Sought: the strain along [0001] under uniaxial stress that brings the volume per atom of K2GeF6 (P-3m1) to 14.38 Å³, within 0.02 Å³. Each run uses PET-OMAD-S in UPET 0.3.1. The available settings are -1.5, -0.75, 0, +0.75 and +1.5 %. No other setting can be run.

At 0 %, the first calculation gives 14.26 Å³. It is known that stretching a crystal usually gives it more volume. Because the current value is too low, the next run used +0.75 % and obtained 14.33 Å³. A linear estimate puts the target at roughly +1.29 %, so the next run is at +1.5 %, the closest setting. It gives 14.41 Å³. No available setting meets the tolerance. The target of 14.38 Å³ falls between the results of the adjacent settings +0.75 % and +1.5 %, with +1.5 % the closer at 14.41 Å³. By linear interpolation the target would be reached at about +1.22 %.